# Tuning the volume per atom of TaWS4 (P-6m2) by biaxial strain in the (0001) plane

For TaWS4 (P-6m2), the biaxial strain in the (0001) plane is sought at which the volume per atom equals 19.684 Å³ within a tolerance of 0.070 Å³. The volume per atom is calculated with r2SCAN+D3(BJ) using VASP. Calculations are available only at -1.5, 0, +1.5 and +3 %.

The search begins at 0 %, where the result is 18.684 Å³. Stretching a crystal usually gives it more volume, as is known. As the value so far is too low, the search continues with +1.5 %, which produces 19.169 Å³. The last two results, joined by a straight line, point to about +3.1 %. The nearest available setting is used, at +3 %, and gives 19.654 Å³. The result meets the target of 19.684 Å³ within the tolerance, so the search stops after three runs.